The aim was to find which of 12 crystals that contain selenium had a shear modulus of 28 GPa, within 1 GPa. The shear modulus was calculated for one candidate at a time with Stillinger-Weber in LAMMPS. For reference, the candidates' volumes per atom from earlier calculations were as follows.

```
candidate          volume per atom (Å³)
Zn3Te2Se (I-4m2)                  26.50
Cd3Se2S (I-4m2)                   26.71
Cd5Se2S3 (I-4m2)                  25.95
ZnHg4Se5 (R3m)                    26.92
Cd4Te3Se (Pmm2)                   32.31
Cd4HgSe5 (Imm2)                   27.77
Cd3Hg3Te5Se (Cm)                  32.87
Zn2Cd4Se3S3 (Pc)                  24.45
Cd6TeSe3S2 (Pm)                   27.66
Zn4TeSe2S (I-42m)                 23.53
ZnCd6HgSe8 (P1)                   27.08
Hg5Se2S3 (I-4m2)                  26.29
```

Earlier results for crystals that contain selenium showed that those with a larger volume per atom mostly had a lower shear modulus. This trend guided the choice of candidates.

The search began with Zn2Cd4Se3S3, which gave 35 GPa. The result lay above the target. The next candidate, Cd6TeSe3S2, had a larger volume per atom (27.66 Å³) and gave 31 GPa. Too high. A larger volume per atom was sought, and Cd4HgSe5, at 27.77 Å³, gave 28 GPa. This was the crystal sought, and the search for 28 GPa ended after three runs.